The question is which pressure gives Ti (hcp) a density of 5.101 g/cm³, to within 0.020 g/cm³, and it is answered by PBEsol calculations in VASP 6.6.1. Here the available settings are 0, 3, 6, 9 and 12 GPa, and results exist for no others.

Starting at 0 GPa, the result is 4.780 g/cm³. We know that pressure raises the density. With the value so far too low, this tells us to continue with 3 GPa, and that run yields 4.897 g/cm³. A straight line through the last two runs reaches the target at about 8.2 GPa. The nearest available setting is 9 GPa, which gives 5.112 g/cm³. This meets the target of 5.101 g/cm³ within the tolerance, which ends the search.